**Finding the strain along [11-20] under uniaxial stress that gives Si5GeC6 (P3m1) a chosen volume per atom**

The task is to find the strain along [11-20] under uniaxial stress at which the volume per atom of Si5GeC6 (P3m1) reaches 10.80 Å³, within 0.01 Å³. We answer this with CHGNet 0.3.0 calculations in the chgnet package. The workflow can run calculations only at -3, -1.5, 0, +1.5 and +3 %.

At −3 %, the first calculation gives 10.66 Å³. The current value is too low. Since stretching a crystal usually gives it more volume, the next setting has to lie on the side that corrects this, which is 0 %. It gives 10.75 Å³. A linear estimate based on the last two runs points to about +1.7 %. At +1.5 %, the closest setting available, we obtain 10.80 Å³. With that, the target is reached within the tolerance and the workflow stops.